**Pressure required for a target lattice parameter c in RuMoTe2Se2 (P2/m)**

This search finds the pressure for which RuMoTe2Se2 (P2/m) reaches a lattice parameter c of 6.4204 Å, with a tolerance of 0.0030 Å. Runs use PBE in VASP 6.6.1. The answer must come from runs at 0, 1, 2 and 4 GPa, since these are the only settings that can be computed.

The first run, at 0 GPa, gives 6.4799 Å. The current value is too high, and pressure usually shortens the lattice parameters. The search therefore moves to 2 GPa. The result there is 6.4478 Å. A straight-line estimate gives about 3.7 GPa. The nearest setting, 4 GPa, yields 6.4192 Å. That meets the target within the tolerance. The search stops here after three runs.